The question is which of 9 crystals of space group Cm that contain germanium has a minimum optical phonon frequency of 67.7 cm⁻¹, within 3.0 cm⁻¹. The minimum optical phonon frequency is calculated for one candidate at a time with PET-OMat-S in UPET 0.3.1.

For reference, bulk modulus is listed below for all candidates, taken from calculations made earlier.

| candidate | bulk modulus (GPa) |
|---|---|
| Si6GeSnC4 | 133 |
| Si2Ge3Sn5 | 46 |
| Li4SiGeTe6 | 22 |
| HfGeSn2N4 | 83 |
| Ge6SnTe6Se | 30 |
| HfIn2GeO7 | 117 |
| Si2GeSnC2 | 118 |
| Pd8Si5Ge3 | 134 |
| NbW2Si5Ge | 191 |

For crystals of space group Cm that contain germanium, earlier results indicate that the minimum optical phonon frequency is mostly higher when the bulk modulus is higher. This trend was applied when selecting candidates.

For Ge6SnTe6Se, the first candidate, a minimum optical phonon frequency of 28.7 cm⁻¹ is calculated.

The result is below the target. HfGeSn2N4, whose bulk modulus is higher (83 GPa), is calculated next, and 68.8 cm⁻¹ is obtained.

With this, the sought crystal is found, and no further candidates were calculated.